We look for the biaxial strain in the (010) plane at which the mean nearest-neighbour distance of NiGe (Pnma) reaches 2.3248 Å within 0.0004 Å, and answer this with AM05 calculations in VASP 6.6.1. Calculations are possible at -0.8, 0, +0.8 and +1.6 % and at no intermediate or further settings.

The first run, at −0.8 %, gives 2.3219 Å. The current result is too low. It is known that stretching a crystal usually moves its atoms apart. The search accordingly steps to +0.8 %, where the value becomes 2.3274 Å. Drawing a straight line through the last two results, we expect the target at about +0.04 %. The nearest setting, 0 %, yields 2.3247 Å. The result meets the target within the tolerance, and the search stops after three runs.

The runs described so far appear in the following table in the order of their completion.

| strain (%) | mean nearest-neighbour distance (Å) |
|---|---|
| −0.8 | 2.3219 |
| 0.8 | 2.3274 |
| 0 | 2.3247 |